The pressure at which the mean nearest-neighbour distance of MoB (I4_1/amd) equals 2.0576 Å, to within 0.0005 Å, is found by calculations in the unnamed code with LDA. The calculations are restricted to the settings 0, 2, 4 and 6 GPa.

The search begins at 0 GPa, where the value is 2.0685 Å. With the value too high, the next setting is chosen on the side indicated by physics: pressure usually brings the atoms closer together. This gives 4 GPa, with the result 2.0610 Å.

From the last two runs, a straight line puts the target near 5.8 GPa. Taking the closest setting, 6 GPa, gives 2.0575 Å. The tolerance is met, so no further run is needed.

All runs are summarised below, in the order of execution.

```
pressure (GPa),mean nearest-neighbour distance (Å)
0,2.0685
4,2.0610
6,2.0575
```